The biaxial strain in the (0001) plane is sought at which AlBPN (P-6m2) has a density of 2.55 g/cm³, to within 0.01 g/cm³. The density is calculated with PET-OMat-S+D3(BJ) using UPET 0.3.1. Runs can be performed at -2, -1, 0, +1 and +2 %, and at no other setting.

The search starts at +1 %, with a result of 2.39 g/cm³. It is known that stretching a crystal usually lowers its density. As the value was too low, the search moved to 0 %, and the result was 2.45 g/cm³.

The linear estimate from the last two runs is about −1.7 %. The run is made at −2 %, the nearest available setting, and gives 2.55 g/cm³. This meets the target within the tolerance. In total, three runs were needed.